Which of the 14 crystals that contain oxygen has a density of 5.0 g/cm³? A result within 0.2 g/cm³ is accepted, and the density is obtained for each candidate separately from TPSS calculations in VASP.

Below, each candidate is listed together with its known mean atomic mass.

| candidate | mean atomic mass (u) |
|---|---|
| Sc2AlGaO6 (R3) | 28.3 |
| SnO2 (rutile) | 50.2 |
| AlGa3O6 (R3) | 33.2 |
| Ca2ScTaO6 (Fm-3m) | 40.2 |
| Sc2GaInO6 (P-6m2) | 37.0 |
| FeO (rock salt) | 35.9 |
| Sr2HfSnO6 (I4/m) | 56.8 |
| HfTiTaNbO8 (Cmm2) | 52.4 |
| ZnSO4 (I-4) | 26.9 |
| YAlO3 (R-3c) | 32.8 |
| Ba2TaInO6 (P4/mmm) | 66.6 |
| LuYO3 (cubic perovskite) | 62.4 |
| CO2 (Fd-3m) | 14.7 |
| Ba2TaGaO6 (P4/mmm) | 62.1 |

The selection is guided by earlier results for crystals that contain oxygen, in which a higher mean atomic mass mostly accompanies a higher density.

1. Ba2TaInO6 is calculated first. The result is 7.6 g/cm³.
2. The value lies above the target. A candidate with a lower mean atomic mass is therefore needed, and Ca2ScTaO6, with 40.2 u, is calculated, giving 5.1 g/cm³.

This crystal meets the target within the tolerance, and no further candidates are examined after two runs.